# Matching a prescribed density within a set of crystals of space group Cm

Using SIESTA 5.4.2 with PBE, density is calculated candidate by candidate to find which of 10 crystals of space group Cm reaches 6.581 g/cm³ within 0.100 g/cm³. Known values of mean atomic mass for all candidates are given in the following table.

\begin{tabular}{lr}
\hline
candidate & mean atomic mass (u) \\
\hline
Y2Sc3InP6 & 51 \\
Ga4SbP3 & 62 \\
Al4SbP3 & 40 \\
BaMgBi2Sb2 & 137 \\
FeCoNi2Si8 & 38 \\
BaSr3Pb4 & 154 \\
In4SbP3 & 84 \\
CoNiPdRuSi8 & 46 \\
MgSiO3 & 20 \\
AlGa3SbAs3 & 73 \\
\hline
\end{tabular}

Guided by earlier results for crystals of space group Cm, in which a higher mean atomic mass mostly accompanies a higher density, the search picks candidates accordingly.

For Y2Sc3InP6, the first candidate, the calculated density is 4.097 g/cm³. A higher mean atomic mass is needed, and BaMgBi2Sb2 (137 u) is calculated next, returning 6.638 g/cm³. This crystal is the one sought, and the search ends after two runs.